Determination of the biaxial strain in the (100) plane that yields a prescribed volume per atom in Ta2O5 (Pmmn)

Calculations with r2SCAN+rVV10 in the unnamed plane-wave code are used to find the biaxial strain in the (100) plane for which Ta2O5 (Pmmn) attains a volume per atom of 13.997 Å³, to within 0.030 Å³. The settings considered here are restricted to -1.6, -0.8, 0, +0.8 and +1.6 %.

Starting at +0.8 %, the calculation gives 13.870 Å³. It is known that stretching a crystal usually gives it more volume. With the current value too low, the calculation was therefore repeated at +1.6 %, which yielded 14.005 Å³. The result is therefore sufficiently close to the target of 13.997 Å³, and no further runs were needed.